The task is to find, among 14 crystals of space group Pm-3m, a crystal whose lattice parameter a is 6.04 Å to within 0.07 Å. Candidates are computed one by one with TM in VASP.

The candidates and their known mean atomic masses are as follows.

\begin{tabular}{lr}
\hline
candidate & mean atomic mass (u) \\
\hline
Sn3PbTe4 & 134.22 \\
Ge3PbTe4 & 116.94 \\
Y3CdN & 78.63 \\
Cd3PbTe4 & 131.85 \\
Ta3MoC4 & 85.86 \\
Hg3PbTe4 & 164.92 \\
Y3ZnN & 69.22 \\
Y3CuN & 68.85 \\
Al3InSe4 & 63.96 \\
Y3MgN & 61.01 \\
Zn3PbTe4 & 114.22 \\
ZrTa3C4 & 85.26 \\
TiTa3C4 & 79.85 \\
Ta3WC4 & 96.84 \\
\hline
\end{tabular}

The choice is guided by what earlier results show for crystals of space group Pm-3m, namely that a higher mean atomic mass mostly comes with a larger lattice parameter a.

1. For the first candidate, Ta3MoC4, the calculation gives 4.43 Å.
2. Too low. The next candidate, Sn3PbTe4, has a higher mean atomic mass (134.22 u) and gives 6.33 Å.
3. From a straight line through the last two results, the target should lie at a mean atomic mass of about 126.84 u. Among the remaining crystals, Cd3PbTe4 is closest with 131.85 u. Its result is 6.13 Å.
4. To bring the value down, we pick Ge3PbTe4, whose mean atomic mass of 116.94 u is lower. This yields 6.07 Å.

The search is therefore over: this crystal meets the requirement.